# Tuning the maximum zone-centre phonon frequency without LO shift of Li2ZrTeO6 (R3) through the biaxial strain in the (0001) plane

My goal was a maximum zone-centre phonon frequency without LO shift of 759.05 cm⁻¹ for Li2ZrTeO6 (R3), within 0.90 cm⁻¹, by adjusting the biaxial strain in the (0001) plane. I did the calculations in the unnamed code at the PBE level. Any run I do has to be at one of -1.6, -0.8, 0, +0.8 and +1.6 %, as no other settings are possible.

I started at 0 % and got 761.38 cm⁻¹. The value was above the target. Since a single run doesn't show the direction, I made a second one at -1.6 %, which gave 770.34 cm⁻¹. That moved away from the target. I switched to +0.8 %, on the other side, and got 757.13 cm⁻¹. I ended without a setting that works. 0 % and +0.8 % are adjacent settings whose results bracket 759.05 cm⁻¹, yet both miss the tolerance. +0.8 % comes closest at 757.13 cm⁻¹, and interpolating linearly puts the target near +0.44 %.